How the biaxial strain in the (010) plane was adjusted to set the mean nearest-neighbour distance of CoNi3Si8 (C2/m)

In this example we wanted to know at which biaxial strain in the (010) plane the mean nearest-neighbour distance of CoNi3Si8 (C2/m) reached 2.3229 Å, within 0.0010 Å. We answered this with PBE calculations in SIESTA. We could only run calculations at -0.75, 0, +0.75 and +1.5 %, so we limited the search to these settings.

We began with a run at +0.75 %, which gave 2.3415 Å.

We were too high at this stage. Since stretching a crystal usually moves its atoms apart, we moved to -0.75 %, on the side that should correct this. That run gave 2.3228 Å. The value lay within the tolerance, and the search was complete after two runs.